Dependence of the density of Sc2GeTe2Se2 (I-4m2) on biaxial strain in the (001) plane

Calculations with PBE in VASP 6.6.1 locate the biaxial strain in the (001) plane that brings the density of Sc2GeTe2Se2 (I-4m2) to 5.165 g/cm³, within 0.020 g/cm³. Results are available solely for -3.6, -2.4, -1.2 and 0 %.

Initially, at -2.4 %, the value is 5.383 g/cm³. The value so far is too high. Since stretching a crystal usually lowers its density, the next run uses -1.2 %, which gives 5.271 g/cm³.

A straight line through the last two runs reaches the target at about -0.1 %, and the nearest available setting, 0 %, gives 5.164 g/cm³. This meets the target within the tolerance and concludes the search.

The runs are tabulated below in order of execution.

```
strain (%)  density (g/cm³)
-2.4                  5.383
-1.2                  5.271
0                     5.164
```